RhPb (P6/mmm) and the strain along [0001] under uniaxial stress needed for a target volume per atom

At which strain along [0001] under uniaxial stress does the volume per atom of RhPb (P6/mmm) reach 20.507 Å³, within 0.008 Å³? Calculations with LDA in SIESTA 5.4.2 answer this. We can compute the crystal only at 0, +0.5, +1 and +1.5 %.

At 0 %, the calculation returns 20.393 Å³. The current value is too low. It is known that stretching a crystal usually gives it more volume, so the search shifts to +0.5 % and finds 20.445 Å³. A straight line through the last two runs reaches the target at about +1.10 %. The nearest available setting is +1 %, and it gives 20.505 Å³. This one is within the tolerance, and the search finishes.